Setting biaxial strain in the (001) plane so that TiTaN2 (P4/mmm) has the wanted volume per atom

Which biaxial strain in the (001) plane gives TiTaN2 (P4/mmm) a volume per atom of 10.011 Å³, within 0.030 Å³? Each run is an AM05 calculation in Quantum ESPRESSO. Calculations can be done at 0, +1, +2 and +3 % only.

Starting at 0 %, the result is 9.916 Å³.

The last result is too low, and stretching a crystal usually gives it more volume. The next run therefore uses +2 % and gives 10.248 Å³.

From a linear estimate, the target lies at about +0.6 %. Running the nearest setting, +1 %: 10.077 Å³.

No setting meets the tolerance. The target of 10.011 Å³ lies between the results for 0 % and +1 %, two neighbouring settings, but neither is close enough. The closer one is +1 %, at 10.077 Å³. A straight line between the two results reaches 10.011 Å³ at about +0.6 %.